We look for the biaxial strain in the (0001) plane that brings the density of In5Ag4Au3 (P3m1) to 10.818 g/cm³, with a tolerance of 0.010 g/cm³. Each run uses PBE+D3(BJ) in VASP. Only the settings -1, -0.5, 0, +0.5 and +1 % are available for runs.

At 0 %, the first calculation yields 10.897 g/cm³. So far the result is too high. We know that stretching a crystal usually lowers its density. This tells us which side to search, and the next run uses +1 %, which gives 10.821 g/cm³. That meets the target within the tolerance. The search ends here, after two runs.